Using Quantum ESPRESSO 7.5 with PBE, we search for the biaxial strain in the (001) plane at which the maximum zone-centre phonon frequency without LO shift of SnO2 (rutile) equals 676.59 cm⁻¹ within 5.00 cm⁻¹. Calculations can only be run at the following settings: -3, -1.5, 0, +1.5 and +3 %.

A first run at 0 % yields 704.66 cm⁻¹. This is too high. With only one run it is not clear which way to go, so a second run is made at +1.5 %. It gives 679.66 cm⁻¹. As this falls within the tolerance, we stop the search, having made two runs in total.